Dependence of the mean nearest-neighbour distance of Pt3Te2SeS3 (single layer) on biaxial strain in its plane

We sought the biaxial strain in its plane at which the mean nearest-neighbour distance of Pt3Te2SeS3 (single layer) reaches 2.5198 Å, within 0.0010 Å, using PBE calculations in Quantum ESPRESSO. The calculations are limited to -1, 0, +1 and +2 %.

A first calculation at -1 % yielded 2.5033 Å. So far the result is too low. It is known that stretching a crystal usually moves its atoms apart. The search therefore moves to 0 %. There the value is 2.5114 Å.

The last two runs define a straight line that meets the target at roughly +1.0 %. The nearest setting we could use was +1 %, and it gave 2.5200 Å. This lies within the tolerance of the target value. No further runs are needed.